At what number of layers does the band gap of Ga2SeS (P-3m1) reach 2.253 eV, to within 0.040 eV? We answer this with calculations using HSE06@PBE in GPAW 26.7.0. The calculations were done on structures relaxed beforehand with a separate method, PBE+D3(BJ). We are restricted to the settings 1, 2, 3 and 4 layers, and no other runs can be performed.

At 3 layers, the starting point, the result is 2.334 eV. Because the value is too high and one point fixes no direction, we take a second point at 4 layers, where we find 2.227 eV. Since this is close enough to the target of 2.253 eV, no further runs are needed.